Finding a target band gap within films that contain gallium

One candidate at a time, PBEsol calculations in Quantum ESPRESSO give the band gap of 9 films that contain gallium until one reaches 2.3 eV, within 0.1 eV.

Known from earlier calculations, the mean nearest-neighbour distance values of the candidates are as follows.

| candidate | crystal structure | film | mean nearest-neighbour distance (Å) |
|---|---|---|---|
| Al3GaO6(0001) | – | 9 Å, Ga at the surface | 1.8215 |
| Al2Ga3P4N(11-20) | R3m | 3.7 Å | 2.1517 |
| GaP(11-20) | wurtzite | 3.8 Å | 2.2821 |
| AlGaInN3(010) | Cm | 9.7 Å | 1.9080 |
| Li2GaPd(110) | F-43m | 8.5 Å | 2.5314 |
| ScGaN2(11-20) | R3m | 9.9 Å | 1.9515 |
| ZnGaTlO4(11-20) | R3m | 6.8 Å | 1.9532 |
| AlGaO3(100) | C2/m | 5.8 Å | 1.8405 |
| GaIn3N4(010) | Cm | 5.2 Å | 1.9981 |

For films that contain gallium, a larger mean nearest-neighbour distance has mostly come with a smaller band gap in earlier results, and the choice uses this. Starting with Al3GaO6(0001) gives 4.0 eV. Above target, so Al2Ga3P4N(11-20) is chosen for its larger mean nearest-neighbour distance of 2.1517 Å. It yields 2.3 eV. With this result, the crystal sought is identified.